A target maximum zone-centre phonon frequency without LO shift among crystals of space group P-42m

Problem: which of 11 crystals of space group P-42m has a maximum zone-centre phonon frequency without LO shift of 149.7 cm⁻¹, within 8.0 cm⁻¹? The maximum zone-centre phonon frequency without LO shift is calculated with PET-OMat-S+D3(BJ) in UPET 0.3.1, one candidate at a time. Earlier calculations give the mean nearest-neighbour distance for each candidate, as listed below.

```
candidate	mean nearest-neighbour distance (Å)
CdHg3Cl8	2.5253
AlGa2BN4	1.7443
Zn4Te2SeS	2.4523
Cd4Te2SeS	2.6468
Ga5CuS8	2.2717
Hg4TeSe2S	2.6450
CdHg3I8	2.8299
Zn4TeSe2S	2.4220
CdHg3Br8	2.6535
Hg4Te2SeS	2.6710
Mg4Te2SeS	2.5610
```

In earlier results for crystals of space group P-42m, the mean nearest-neighbour distance and the maximum zone-centre phonon frequency without LO shift mostly move in opposite directions: a larger mean nearest-neighbour distance, a lower maximum zone-centre phonon frequency without LO shift. This trend guides the search among the candidates. First candidate: Hg4Te2SeS, with 219.5 cm⁻¹. Too high. Next is a crystal with a larger mean nearest-neighbour distance, namely CdHg3I8 (2.8299 Å), which gives 154.5 cm⁻¹. The result is within the tolerance, so this is the crystal that was looked for.